## Screening crystals of space group I4/mmm that contain carbon by elastic constant C11

We look for an elastic constant C11 of 463.9 GPa, within 4.0 GPa, among 10 crystals of space group I4/mmm that contain carbon. One crystal is calculated at a time. The method is SevenNet-0, and the program is SevenNet. Each candidate has a known formation energy from previous calculations. The table shows these values.

```json
[
  {"candidate": "Zr4CrC2N3", "formation energy (eV/atom)": -1.086},
  {"candidate": "Ta2NbC3", "formation energy (eV/atom)": -0.607},
  {"candidate": "Zr4TiC2N3", "formation energy (eV/atom)": -1.377},
  {"candidate": "Hf2TiC3", "formation energy (eV/atom)": -0.925},
  {"candidate": "Hf2TaC3", "formation energy (eV/atom)": -0.912},
  {"candidate": "Zr4HfC2N3", "formation energy (eV/atom)": -1.436},
  {"candidate": "Nb4CN2", "formation energy (eV/atom)": -0.792},
  {"candidate": "Hf2TiC2O", "formation energy (eV/atom)": -1.496},
  {"candidate": "Hf2Ta5C7", "formation energy (eV/atom)": -0.763},
  {"candidate": "Nb2W2C3", "formation energy (eV/atom)": -0.277}
]
```

Earlier results for crystals of space group I4/mmm that contain carbon show a trend. Those with a higher formation energy mostly have a higher elastic constant C11. This trend guides the choice of candidates.

For Zr4HfC2N3, the first candidate, the elastic constant C11 is 391.6 GPa. The value falls short of the target. The search moves to a higher formation energy. Hf2TiC3 has −0.925 eV/atom and gives 455.6 GPa. A straight line through the last two results puts the target at a formation energy of about −0.859 eV/atom. Of the crystals left, Hf2TaC3 comes nearest, with −0.912 eV/atom. It gives 462.4 GPa. The target is met by Hf2TaC3, with 462.4 GPa, after three runs.